At which share of Re replaced by Os does the density of states near the Fermi level of Re (hcp) reach 0.647 states/eV per atom, within 0.010 states/eV per atom? This is answered here by calculations with SG4 in VASP 6.6.1. The data set covers the settings 0, 12.5, 50 and 87.5 % and no others.

A first calculation at 12.5 % yields 0.784 states/eV per atom. This is too high, and with only one run it is not yet clear which way to go. A second run is therefore made at 50 %, giving 0.654 states/eV per atom. This is close enough to 0.647 states/eV per atom to stop, after two runs in total.